Which of 13 crystals that contain selenium has a density of 3.802 g/cm³, within 0.200 g/cm³? The density is calculated with PET-MAD-S 1.6 in UPET 0.3.1, one candidate at a time.

For all candidates, the mean atomic mass is known in advance:

| candidate | structure | mean atomic mass (u) |
|---|---|---|
| Zn2Cd3HgSe6 | P3m1 | 95.2 |
| LiAl2AgSe4 | I-4 | 60.6 |
| Rb5NaSe3 | P-62m | 76.4 |
| TiMoSe4 | Imma | 76.6 |
| ZnHgSe2 | R-3m | 106.0 |
| Hf3SnTeSe2S5 | Cm | 91.7 |
| GeSeS | C2 | 61.2 |
| AlCd2AgSe4 | I-42m | 84.4 |
| Cd2SeS | Pmn2_1 | 84.0 |
| Hg2SeS | Cm | 128.1 |
| Mg2Zn2HgSe5 | I-4m2 | 77.5 |
| Li2In2SeS3 | C2 | 52.3 |
| Cu2HgSiTe3Se | Cc | 102.2 |

Guide for the choice: in earlier results for crystals that contain selenium, the density was mostly higher where the mean atomic mass was higher.

The calculation for Zn2Cd3HgSe6, the first candidate, yields 5.874 g/cm³. Too high, so next comes a crystal with a lower mean atomic mass: GeSeS, at 61.2 u. It gives 3.886 g/cm³. That is the crystal sought. Search complete after two runs.